The aim was to find the pressure for which the lattice parameter c of H2C7S6 (P-1) equals 11.6010 Å to within 0.0500 Å. To this end, rVV10 calculations were run with the unnamed code. No runs can be carried out except at 0, 2, 4 and 6 GPa.

The search was started at 0 GPa. The result was 12.1617 Å.

So far the result is too high. It is known that pressure usually shortens the lattice parameters. Accordingly, 4 GPa is chosen as the next setting, and 11.3458 Å is obtained.

Drawing a straight line through the last two points yields about 2.7 GPa for the target. The next run was therefore performed at 2 GPa, giving 11.6198 Å.

The target of 11.6010 Å is thus met within the tolerance, and the search is ended after three runs.